Finding the pressure at which Mg3ZnO4 (P4/mmm) reaches a target lattice parameter a

For Mg3ZnO4 (P4/mmm), we look for the pressure that brings the lattice parameter a to 2.94 Å, within 0.01 Å. The runs are done with MACE-MPA-0+D3(BJ) in MACE. Runs can only be done at 0, 2.5, 5 and 10 GPa. Nothing in between is available.

We start at 0 GPa and obtain 3.00 Å.

The value so far is too high. Since pressure usually shortens the lattice parameters, the next run moves to 2.5 GPa, which gives 2.98 Å.

Not far enough yet, so the search moves on to 5 GPa, which gives 2.97 Å.

A straight line through the two latest runs crosses the target at about 12.5 GPa. The run at 10 GPa, nearest to this, gives 2.94 Å.

This meets the tolerance, which ends the search after four runs.